Biaxial strain in the (001) plane at which TiNbSi2 (Cmmm) attains the wanted volume per atom

At which biaxial strain in the (001) plane does the volume per atom of TiNbSi2 (Cmmm) come to 15.42 Å³, within 0.04 Å³? This is answered by LAK calculations carried out in VASP. The settings available for runs are limited to -2.4, -1.2, 0, +1.2 and +2.4 %.

The calculation at +1.2 % yields 15.83 Å³. It is known that stretching a crystal usually gives it more volume. With the current value too high, 0 % was therefore chosen next, and 15.62 Å³ was obtained. A linear estimate from the last two runs puts the target near -1.1 %. At -1.2 %, the closest setting available, 15.42 Å³ is obtained. The target of 15.42 Å³ is thus met within the tolerance, and the search is concluded after three runs.